**Finding the strain along [001] under uniaxial stress that gives HfPtGe (half-Heusler) the band gap we want**

This example shows how to search for the strain along [001] under uniaxial stress that brings the band gap of HfPtGe (half-Heusler) to 1.088 eV, within 0.004 eV. Each run is a PBE calculation in FLEUR MaX-R8.1. Before these calculations, the crystal structures were relaxed with a different method, PBEsol. Only the following settings are available for the runs: 0, +0.8, +1.6 and +2.4 %.

Starting at 0 %, we obtain 1.174 eV. Our first run sat at one end of the range of settings, and the value it gave was too high. The only way forward is towards the other end, so we try +1.6 % next and obtain 1.116 eV. If we draw a straight line through the last two results, it meets the target at roughly +2.37 %. We therefore run at +2.4 %, the closest available setting, and get 1.087 eV. That is close enough to the target of 1.088 eV, and we can stop.